Screening crystals that contain tantalum for a target shear modulus

Out of 13 crystals that contain tantalum, I want one whose shear modulus comes to 222 GPa within 6 GPa. The calculations use LDA in Quantum ESPRESSO, and I do them for one candidate at a time.

I collected the volume per atom of the candidates from earlier calculations in the following table.

| candidate | structure | volume per atom (Å³) |
|---|---|---|
| NaTaO3 | cubic perovskite | 11.86 |
| Hf2TaC3 | P-3m1 | 11.54 |
| TaNi2Pb | Heusler | 14.47 |
| TaC | rock salt | 10.75 |
| TaInNi2 | Heusler | 13.74 |
| BaTaO3 | cubic perovskite | 13.26 |
| KTaO3 | cubic perovskite | 12.37 |
| TaP | rock salt | 15.45 |
| TaSi | Cmmm | 15.07 |
| TaC | zinc blende | 13.49 |
| TaAgO3 | cubic perovskite | 11.92 |
| Ta2PtW | P4/mmm | 16.09 |
| TaP | I4_1md | 15.17 |

Earlier results for crystals that contain tantalum show that those with a larger volume per atom mostly have a lower shear modulus. This relation guides the choice among the candidates.

First run: BaTaO3, giving 106 GPa. Below the target, so next comes TaC (rock salt), whose volume per atom is smaller at 10.75 Å³. It gives 239 GPa. A straight line through the last two results puts the target at a volume per atom of about 11.07 Å³. Of the remaining candidates, Hf2TaC3 comes nearest (11.54 Å³), and it gives 221 GPa. That matches the target of 222 GPa, and the search ends after three runs.